The task is to determine the biaxial strain in the (010) plane that brings the maximum zone-centre phonon frequency without LO shift of AlGaSbP (Pmm2) to 404.1 cm⁻¹ ± 0.9 cm⁻¹, by calculations with PBEsol in VASP 6.6.1. No setting other than -2, -1, 0, +1 and +2 % is available for a run.

At 0 %, the starting point, the result is 395.6 cm⁻¹. Since the value is too low and one run cannot indicate the direction, −2 % is tried next and gives 404.4 cm⁻¹. This meets the tolerance. The search is complete.